Which of 11 point defects in crystals that contain magnesium has a change in volume per atom of 1.376 %, to within 0.100 %? The change in volume per atom is obtained candidate by candidate from LDA calculations in the unnamed plane-wave code. The table below lists the distance to the site's neighbours of each candidate, taken from earlier calculations.

<table>
<tr><th>candidate</th><th>crystal structure</th><th>defect</th><th>mean distance to neighbours (Å)</th></tr>
<tr><td>Mg6CdO7</td><td>R-3m</td><td>4.76% Cl</td><td>2.36</td></tr>
<tr><td>MgSnTeS</td><td>R3m</td><td>Se-doped, cell of 52 atoms</td><td>2.72</td></tr>
<tr><td>MgO</td><td>rock salt</td><td>3.7% Au</td><td>2.24</td></tr>
<tr><td>Mg3Cd5Te6Se2</td><td>R3m</td><td>As-doped, cell of 48 atoms</td><td>2.54</td></tr>
<tr><td>Mg5CdTe6</td><td>C2</td><td>Al-doped, cell of 36 atoms</td><td>2.86</td></tr>
<tr><td>MgSiO3</td><td>R-3</td><td>Au-doped, cell of 70 atoms</td><td>2.23</td></tr>
<tr><td>Mg2ZnCd2HgTe6</td><td>C2</td><td>16.7% In</td><td>2.84</td></tr>
<tr><td>Mg4P2Se</td><td>P4/mmm</td><td>Te-doped, cell of 28 atoms</td><td>2.74</td></tr>
<tr><td>Mg2SeS</td><td>C2/m</td><td>Br-doped, −2.4% biaxial strain in the (11-20) plane, cell of 36 atoms</td><td>2.77</td></tr>
<tr><td>Mg2TaPt3</td><td>P4/mmm</td><td>Cd-doped, cell of 24 atoms</td><td>2.81</td></tr>
<tr><td>KMgP</td><td>Cmme</td><td>Ba-doped, −4.5% biaxial strain in the (110) plane, cell of 24 atoms</td><td>3.48</td></tr>
</table>

In earlier work on point defects in crystals that contain magnesium, crystals with a larger distance to the site's neighbours were mostly found to have a smaller change in volume per atom. The search uses this tendency to select candidates.

1. The search begins with Te-doped Mg4P2Se, whose change in volume per atom comes out as 2.349 %.
2. This is too high, so a crystal with a larger distance to the site's neighbours is taken next: Mg2ZnCd2HgTe6 with 16.7% In, whose distance to the site's neighbours is 2.84 Å. It gives 1.010 %.
3. Joining the two latest results by a straight line gives a distance to the site's neighbours of roughly 2.81 Å for the target. Among those left, Cd-doped Mg2TaPt3 (2.81 Å) is nearest, and its result is 0.858 %.
4. Contrary to the guide, the result for Cd-doped Mg2TaPt3 lies further from the target. The distance to the site's neighbours alone does not decide the outcome, so the search proceeds. Since the result is too low, Br-doped Mg2SeS is chosen next for its smaller distance to the site's neighbours (2.77 Å). Its calculation yields 1.417 %.

With its result inside the tolerance, this crystal is the one sought, and no further candidates are examined.